# Matching a required minimum direct gap among crystals of space group I-4m2

The task is to find, among 13 crystals of space group I-4m2, one with a minimum direct gap of 0.906 eV within 0.080 eV. Candidates are calculated one by one with PBEsol in VASP. Earlier calculations give the volume per atom of each candidate:

```
candidate   volume per atom (Å³)
Al2In3P5                    23.3
Ga4InP5                     21.1
ZrHfSi2Se8                  24.3
Sc3Si2N3O4                   9.4
Y2TeSe2                     33.0
Cd7Se2S5                    25.7
NbAlSiGeO8                  10.1
LuScV2O8                    12.2
MgZn2Se3                    23.6
Zn3Se2S                     21.3
ScGeSe2I                    29.4
Zn4CdTe5                    29.1
SnBN2Cl                     13.4
```

For crystals of space group I-4m2, earlier results link a larger volume per atom to a smaller minimum direct gap in most cases. The choice of the next candidate follows this trend.

1. The calculation for Zn4CdTe5 comes first and yields 1.044 eV.
2. Too high, so the search moves to a larger volume per atom. The choice is ScGeSe2I, with 29.4 Å³, which gives 0.854 eV.

This crystal meets the target of 0.906 eV within the tolerance and is the one that was looked for.